Among 11 crystals that contain titanium, we seek one with a heat capacity at 300 K of 14.34 J/(K·mol of atoms) (within 0.30 J/(K·mol of atoms)). Candidates are calculated singly, with PBEsol in VASP, until one meets this. Each candidate's volume per atom, known from earlier work of this kind, is given in the table that follows.

| candidate | volume per atom (Å³) |
|---|---|
| TiVC2 (P4/mmm) | 9.3 |
| CdTiO3 (R-3) | 11.8 |
| ScTi3N4 (Pm-3m) | 9.7 |
| TiRu (CsCl type) | 14.1 |
| Ti2MoB6 (R-3m) | 8.4 |
| TiB2 (P6/mmm) | 8.4 |
| HfTi3Ni4Sn4 (P-43m) | 17.2 |
| Ti2TaC2N (P-3m1) | 10.1 |
| Ti3Al (Cu3Au type) | 16.0 |
| TiMo3 (Cmmm) | 15.4 |
| TiNbRu2 (Heusler) | 14.8 |

The choice is guided by earlier results for crystals that contain titanium, in which those with a larger volume per atom mostly have a higher heat capacity at 300 K as well.

For the first candidate, CdTiO3, the heat capacity at 300 K comes out at 19.87 J/(K·mol of atoms).

Since the value exceeds the target, the next candidate should have a smaller volume per atom. This is TiB2, at 8.4 Å³, which yields 14.55 J/(K·mol of atoms).

Since this agrees with 14.34 J/(K·mol of atoms), the crystal sought has been found, after two runs.